The volume per atom of Zr2Pb3O7 (I4/mmm) is to reach 15.062 Å³, within 0.060 Å³, by a suitable choice of pressure. Calculations with MACE-MPA-0 in MACE find it. Runs are possible only at 0, 3, 6 and 12 GPa.

Run 1, at 12 GPa, gives 14.525 Å³.

With the value too low and given that pressure lowers the volume per atom, the search moves to 6 GPa. Result: 15.037 Å³. This is within the tolerance, and the search stops here, after two runs.